**Which of the crystals of space group Cm has the required minimum optical phonon frequency**

The task is to find a crystal with a minimum optical phonon frequency of 99 cm⁻¹, within 6 cm⁻¹, among 10 crystals of space group Cm. The minimum optical phonon frequency of each candidate is computed separately with rev-vdW-DF2 in VASP.

Values of bulk modulus for the candidates, known from earlier calculations, are given in the table.

| candidate | bulk modulus (GPa) |
|---|---|
| BiP5 | 35 |
| AsP5 | 33 |
| PtSnSe2S2 | 37 |
| SbP5 | 32 |
| TiPtSe2S2 | 40 |
| B3AsN2 | 139 |
| B3PN2 | 164 |
| GaInS2 | 33 |
| Al2SeS | 23 |
| W3TeSe2S3 | 53 |

The choice is guided by a trend seen in earlier results for crystals of space group Cm: a higher bulk modulus mostly comes with a higher minimum optical phonon frequency.

A first calculation, for PtSnSe2S2, yields a minimum optical phonon frequency of 82 cm⁻¹.

This is too low, so a crystal with a higher bulk modulus is tried next: W3TeSe2S3, whose bulk modulus is 53 GPa. It gives 101 cm⁻¹.

The search therefore ends with this crystal.